## Search for a given density among crystals that contain titanium

The target is a density of 6.10 g/cm³, within 0.20 g/cm³, among 14 crystals that contain titanium. Each candidate is calculated in turn with PBEsol, using VASP 6.6.1.

For every candidate the mean atomic mass is already available:

| candidate | structure | mean atomic mass (u) |
|---|---|---|
| TiSiPb2O6 | P4/mmm | 58.63 |
| Hf4TiN5 | R-3m | 83.19 |
| TiPdSi | half-Heusler | 60.79 |
| TiSi3O8 | Pmmm | 21.68 |
| TiNi2Sb | P6_3/mmc | 71.75 |
| ZrTi2SnO8 | Pmm2 | 36.14 |
| TiNiRuSi2 | I-4m2 | 52.76 |
| TiGeN2O | P2_1 | 32.90 |
| HfTiSi4C6 | P3m1 | 34.23 |
| HfTiVN3 | P-3m1 | 53.22 |
| Ti3Ta3Si2C4 | P3m1 | 65.89 |
| HfTi2NbO8 | Cmmm | 41.26 |
| TiWCO | R3m | 64.93 |
| LiTiAlPd | F-43m | 47.05 |

The choice is guided by earlier results for crystals that contain titanium: those with a higher mean atomic mass mostly have a higher density. A first calculation, for Hf4TiN5, yields 12.62 g/cm³. With the result too high, HfTi2NbO8 is chosen for its lower mean atomic mass of 41.26 u. It returns 6.11 g/cm³. This is the crystal the search was looking for, found after two runs.